### The mean nearest-neighbour distance of Al2AsP (P3m1) as a function of biaxial strain in the (11-20) plane, and where it hits the target

At which biaxial strain in the (11-20) plane does the mean nearest-neighbour distance of Al2AsP (P3m1) reach 2.3714 Å, within 0.0030 Å? We answer this with GFN1-xTB calculations in tblite 0.8.0. The settings available for the runs are -2.4, -1.2, 0, +1.2 and +2.4 %, and no others.

First setting: 0 %. Result: 2.3879 Å. The value so far is too high. Since stretching a crystal usually moves its atoms apart, we move to -1.2 %, which gives 2.3718 Å. The result matches the target within the tolerance, so we stop here.